Screening crystals of space group P3m1 that contain sulfur by band gap

Among 13 crystals of space group P3m1 that contain sulfur, the target is a band gap of 1.891 eV to within 0.090 eV. Calculations use LAK in VASP and treat one candidate at a time. The geometries come from a prior relaxation with PBE.

Known values of mean atomic mass for all candidates:

```
candidate     mean atomic mass (u)
Cd6Se5S                         92
Cd4Hg2Te5S                     127
ZnCd3Hg2Se5S                   103
Be2CdHgS4                       57
MgZn2SeS2                       50
Cd4Te2SeS                      102
LaBiS3                          89
Zn3Cd3Se5S                      80
Zn6Se5S                         68
LaAgSO                          74
Cd3Hg3Se5S                     114
Zn2Pb2TeS3                      96
Hg6Se5S                        136
```

Earlier results show a trend for crystals of space group P3m1 that contain sulfur. Those whose mean atomic mass is higher mostly have a smaller band gap, and this guides the selection.

For ZnCd3Hg2Se5S, the first candidate, the band gap comes out at 0.382 eV. That is too low, so a crystal with a lower mean atomic mass comes next: Be2CdHgS4, with a mean atomic mass of 57 u. It gives 1.841 eV. This crystal fits the requirement within the tolerance, which completes the search after two runs.